Finding the strain along [0001] under uniaxial stress at which TiSi6C7 (R3m) reaches a target transverse strain

We look for the strain along [0001] under uniaxial stress that brings the transverse strain of TiSi6C7 (R3m) to 0.15 % (tolerance 0.03 %), calculating with GFN1-xTB in tblite. Only a fixed set of settings can be run here: -1.5, -0.75, +0.75 and +1.5 %.

The search begins at −1.5 %, with a result of 0.29 %. The value so far is too high. Since a crystal that is stretched in one direction usually shrinks across it, the next setting to try is +0.75 %. It gives −0.13 %. The linear estimate from the last two runs is about −0.75 %. The closest available setting is −0.75 %, and it gives 0.14 %. That is within the tolerance, so the search stops here.